The target is an elastic constant C33 of 294.4 GPa ± 20.0 GPa. Among 13 crystals of three elements, candidates are calculated one by one using SevenNet-l3i5 (SevenNet). For each candidate, the mean nearest-neighbour distance is available from earlier calculations and is given in the table below.

```
candidate            mean nearest-neighbour distance (Å)
NbMoN2 (P-6)                                      2.0411
Si5GeSn2 (P3m1)                                   2.4552
MgHgS2 (R3m)                                      2.5051
Hf3TiC4 (R-3m)                                    2.2777
HfNiO3 (R-3)                                      2.0359
TiMo2B6 (R-3m)                                    1.9658
CuGeP2 (I-42d)                                    2.3029
Al5As3P2 (R3m)                                    2.4147
MgOsP2 (R3m)                                      2.2986
MoSiC2 (P6_3mc)                                   1.9175
Ga2InN3 (P6_3mc)                                  1.9927
Na3AsS4 (P-42_1c)                                 2.4702
Ga2Cd4O7 (P6_3/mmc)                               2.1175
```

Previous results for crystals of three elements establish a tendency for the elastic constant C33 to be lower where the mean nearest-neighbour distance is larger. The search makes use of this.

The search starts with HfNiO3: 211.7 GPa. The value falls short of the target. MoSiC2, whose mean nearest-neighbour distance is smaller at 1.9175 Å, is calculated next. It gives 455.2 GPa. A linear estimate in mean nearest-neighbour distance gives about 1.9957 Å. The best match left is Ga2InN3 (1.9927 Å), with 293.4 GPa. This is the crystal that was sought, and the search ends.